## Choosing the biaxial strain in the (0001) plane that gives NbVN2 (P-6) a target mean nearest-neighbour distance

The aim is to find the biaxial strain in the (0001) plane at which the mean nearest-neighbour distance of NbVN2 (P-6) reaches 2.1666 Å within 0.0030 Å. Each run uses PET-OMat-S in UPET 0.3.1. Only the settings -3, -1.5, 0, +1.5 and +3 % are available for calculation.

Run 1 is at 0 % and gives 2.1345 Å. The search has so far given a value that is too low. We used the fact that stretching a crystal usually moves its atoms apart to choose the next setting. That setting is +1.5 %. The result is 2.1492 Å.

A linear estimate from the last two runs places the target near +3.3 %. The run at +3 %, the nearest available setting, gives 2.1651 Å. With 2.1651 Å, the run at +3 % meets the target of 2.1666 Å. The search used three runs.

All runs described above are collected in the following table in chronological order.

```
strain (%),mean nearest-neighbour distance (Å)
0,2.1345
1.5,2.1492
3,2.1651
```